At what biaxial strain in the (10-10) plane does the volume per atom of ZrHf2N2 (R-3m) reach 13.74 Å³, within 0.05 Å³? Calculations with PBE in VASP were used to find out. Bear in mind that we can only look at -2.4, -1.2, 0, +1.2 and +2.4 %, since those are the settings for which runs can be done here.

The first run, at 0 %, gives 14.18 Å³. The value so far is too high. Since stretching a crystal usually gives it more volume, the next setting to try is −1.2 %, which gives 13.95 Å³.

A straight line through the last two runs reaches the target at about −2.3 %. The nearest available setting is −2.4 %, which gives 13.72 Å³. That is close enough to the target of 13.74 Å³, and the search ends.